Among 9 crystals that contain aluminium, a crystal with a c-axis product of resistivity and mean free path of 6.855 ×10⁻¹⁶ Ω m², to within 0.200 ×10⁻¹⁶ Ω m², was sought. Candidates were calculated one after another with r2SCAN, using VASP 6.6.1.

The following table records the Fermi velocity of the candidates, taken from calculations made earlier.

| candidate | mean Fermi velocity (×10⁵ m/s) |
|---|---|
| AlP2 (P6/mmm) | 12.7 |
| Al2CuIr (P4/mmm) | 7.4 |
| NbAlRhW (P4mm) | 3.1 |
| AlCuPd2 (I4/mmm) | 10.3 |
| TiAl2Ag (P3m1) | 2.4 |
| TiAlRu2 (P4/mmm) | 4.0 |
| TiAl3 (P4/mmm) | 4.3 |
| TiAl (P4/mmm) | 4.1 |
| AlWC2 (P3m1) | 3.2 |

Earlier work on crystals that contain aluminium had shown a general tendency for a higher Fermi velocity to accompany a smaller c-axis product of resistivity and mean free path, and the search followed this tendency. For TiAl3, the first candidate, the calculated c-axis product of resistivity and mean free path was 9.124 ×10⁻¹⁶ Ω m². To lower the result, a candidate with a higher Fermi velocity was selected, namely Al2CuIr (7.4 ×10⁵ m/s). It gave 8.739 ×10⁻¹⁶ Ω m². As the value exceeded the target, the next candidate was AlCuPd2, whose Fermi velocity was higher at 10.3 ×10⁵ m/s. The result was 6.941 ×10⁻¹⁶ Ω m². The crystal was therefore the one sought, and the search concluded.